I searched for the strain along [0001] under uniaxial stress that gives Hg (P6/mmm) a Fermi velocity of 10.60 ×10⁵ m/s, accepting a deviation of 0.04 ×10⁵ m/s. All runs used WC with GPAW. Before these calculations, the structures were relaxed with a different method, r2SCAN. No settings other than -1.6, -0.8, 0, +0.8 and +1.6 % can be used for the runs.

At 0 %, the calculation gives 10.41 ×10⁵ m/s.

Because the result is too low and the trend is not yet known, I ran a second calculation at +0.8 %. The result was 10.22 ×10⁵ m/s.

Drawing a straight line through the two most recent points puts the target near −0.80 %, so the next run is at −0.8 %, the closest setting available, and it yields 10.60 ×10⁵ m/s.

This lies within the tolerance, so the search ends here.